# Candidates from crystals that contain strontium with a required formation energy

Which of 10 crystals that contain strontium has a formation energy of -3.21 eV/atom, within 0.10 eV/atom? To find out, we calculate the formation energy of one candidate after another with PBEsol in GPAW.

Earlier calculations provide the volume per atom for every candidate, as summarised below.

\begin{tabular}{lrr}
\hline
candidate & structure & volume per atom (Å³) \\
\hline
Sr3NbAlO7 & I4mm & 13.0 \\
SrAl3Ge3Pb2H3 & R3 & 18.7 \\
BaSrNb4O12 & P2/m & 14.8 \\
SrMgS2 & P4/mmm & 22.7 \\
SrHf5 & P2/m & 24.2 \\
SrGeS3 & R3m & 21.4 \\
Sr3InN3 & P6\_3/m & 20.0 \\
Sr3PbF8 & C2/m & 16.2 \\
SrCaTi2O6 & P4mm & 11.7 \\
SrZrPI & R3m & 26.3 \\
\hline
\end{tabular}

Among crystals that contain strontium, a larger volume per atom has mostly gone together with a higher formation energy in earlier results. The search uses this as a guide. The search begins with SrHf5. Its calculated formation energy is 0.36 eV/atom. Since the value is too high, the next candidate is Sr3NbAlO7, with a smaller volume per atom of 13.0 Å³. Its result is -3.00 eV/atom. From a linear estimate through the last two results, the target lies near a volume per atom of 12.3 Å³. The closest remaining candidate is SrCaTi2O6, at 11.7 Å³, which gives -3.20 eV/atom. This is within the tolerance: SrCaTi2O6 has a value of -3.20 eV/atom.